# Finding the biaxial strain in the (0001) plane at which YScGaN3 (P3m1) reaches a given Young's modulus

Aim: find the biaxial strain in the (0001) plane at which YScGaN3 (P3m1) has a Young's modulus of 231.9 GPa (tolerance 3.0 GPa). Method: PBEsol, run in Quantum ESPRESSO 7.5. Possible settings for the runs: -2.25, -1.5, -0.75 and 0 % only.

The first calculation, at 0 %, comes out at 213.9 GPa.

A value below the target at the end of the range leaves only one direction open. The run with -1.5 % comes next and gives 249.1 GPa.

The last two runs, joined by a straight line, meet the target at roughly -0.77 %. Using -0.75 %, the nearest available, gives 232.0 GPa.

That meets the target of 231.9 GPa within tolerance. No further runs needed.